The task is to find the pressure at which the mean nearest-neighbour distance of HfNiSi (half-Heusler) reaches 2.479 Å, within 0.004 Å. We answer this with r2SCAN calculations in VASP. Calculations are limited to this set: 0, 4, 8 and 16 GPa.

We start at 0 GPa and get 2.486 Å. It helps to remember that pressure usually brings the atoms closer together. Our value is too high, so 8 GPa is the next setting on the right side, and it gives 2.450 Å. The runs at 0 GPa and 8 GPa bracket the target. We go to 4 GPa, between them, and get 2.467 Å. The target of 2.479 Å lies between the results for the neighbouring settings 0 GPa and 4 GPa, but neither result is within the tolerance. The closer of the two is 0 GPa, with 2.486 Å. A straight line between the two results reaches 2.479 Å at about 1.5 GPa.